### Tuning the volume per atom of AlGaIn2O6 (P-6m2) through the strain along [11-20] under uniaxial stress

Using the unnamed code with LDA, runs at several settings were made to find the strain along [11-20] under uniaxial stress at which the volume per atom of AlGaIn2O6 (P-6m2) is 10.80 Å³, within 0.01 Å³. Only the settings -3, -1.5, 0, +1.5 and +3 % were available for the runs.

Starting at 0 %, the calculation returns 10.91 Å³.

It is known that stretching a crystal usually gives it more volume. As the current value was too high, this pointed towards -3 %, and that run returned 10.80 Å³. As this falls within the allowed deviation from 10.80 Å³, the search stopped here, having taken two runs in total.